This search looks among 14 crystals that contain cadmium for one with a longitudinal speed of sound of 3.336 km/s, within 0.060 km/s. Candidates are calculated one by one with Stillinger-Weber in LAMMPS. The candidates and their known mean atomic masses are listed below.

| candidate | structure | mean atomic mass (u) |
|---|---|---|
| Zn3CdHg2S6 | Cm | 75.2 |
| Zn2Cd2HgTe5 | Cm | 119.4 |
| Cd5Se4S | R3m | 91.0 |
| HgCdTe2 | P-4m2 | 142.1 |
| ZnCd6Hg3Te8Se2 | C2 | 126.0 |
| Zn2Cd2SeS3 | R3m | 66.3 |
| ZnCdSe2 | R3m | 83.9 |
| Cd4TeSeS2 | P3m1 | 90.0 |
| Cd3Hg3Te4S2 | Pm | 126.1 |
| Zn3CdTe2Se2 | Cmm2 | 90.2 |
| Cd5Te4Se | Imm2 | 115.1 |
| CdHg5Te3S3 | P3m1 | 132.9 |
| CdHg2Te2S | Imm2 | 133.5 |
| Cd4TeSeS2 | I-42m | 90.0 |

Earlier results for crystals that contain cadmium show a trend. Those with a higher mean atomic mass mostly have a lower longitudinal speed of sound. We use this to guide the choice.

1. We start with Cd5Te4Se, which gives 3.533 km/s.
2. Since the value is too high, we move to a higher mean atomic mass. The candidate is Zn2Cd2HgTe5 (119.4 u), which gives 3.418 km/s.
3. The result is above the target. The next choice is ZnCd6Hg3Te8Se2, with a higher mean atomic mass of 126.0 u. It gives 3.313 km/s.

This crystal is the one we looked for. The search ends here.